Goal: among 11 films with (111) faces, one with a surface energy of 0.77 J/m², within 0.05 J/m². Candidates run one by one with LDA in VASP 6.6.1. The table gives the mean nearest-neighbour distance of each candidate, taken from earlier calculations.

```json
[
  {"candidate": "Au(111)", "crystal structure": "fcc", "film": "11.7 Å", "mean nearest-neighbour distance (Å)": 2.860},
  {"candidate": "Na2Te(111)", "crystal structure": "antifluorite", "film": "4.1 Å", "mean nearest-neighbour distance (Å)": 3.048},
  {"candidate": "W(111)", "crystal structure": "bcc", "film": "10.1 Å", "mean nearest-neighbour distance (Å)": 2.566},
  {"candidate": "AuSn2(111)", "crystal structure": "fluorite", "film": "3.8 Å", "mean nearest-neighbour distance (Å)": 2.843},
  {"candidate": "LuMg3(111)", "crystal structure": "Cu3Au type", "film": "7.8 Å", "mean nearest-neighbour distance (Å)": 3.155},
  {"candidate": "CoSi2(111)", "crystal structure": "fluorite", "film": "9.2 Å", "mean nearest-neighbour distance (Å)": 2.276},
  {"candidate": "YSn3(111)", "crystal structure": "Cu3Au type", "film": "8.0 Å", "mean nearest-neighbour distance (Å)": 3.160},
  {"candidate": "PtSn2(111)", "crystal structure": "fluorite", "film": "3.8 Å", "mean nearest-neighbour distance (Å)": 2.745},
  {"candidate": "Mg3Cd(111)", "crystal structure": "Cu3Au type", "film": "5.0 Å", "mean nearest-neighbour distance (Å)": 3.059},
  {"candidate": "NiSi2(111)", "crystal structure": "fluorite", "film": "15.6 Å", "mean nearest-neighbour distance (Å)": 2.304},
  {"candidate": "Ag2O(111)", "crystal structure": "Pn-3m", "film": "10.7 Å", "mean nearest-neighbour distance (Å)": 2.012}
]
```

For films with (111) faces, earlier results link a larger mean nearest-neighbour distance mostly to a lower surface energy, which guides the next choice.

Run 1 is Na2Te(111), with surface energy at 0.25 J/m². The value lies below the target, and a candidate with a smaller mean nearest-neighbour distance is taken: AuSn2(111) (2.843 Å), which gives 0.52 J/m². By a straight line through the last two points, the target lies near 2.653 Å in mean nearest-neighbour distance. W(111) (2.566 Å) is nearest and gives 3.97 J/m². The result is too high, so PtSn2(111) follows, its mean nearest-neighbour distance larger at 2.745 Å. Result 0.81 J/m². This crystal lies within tolerance of the target, and the search is complete.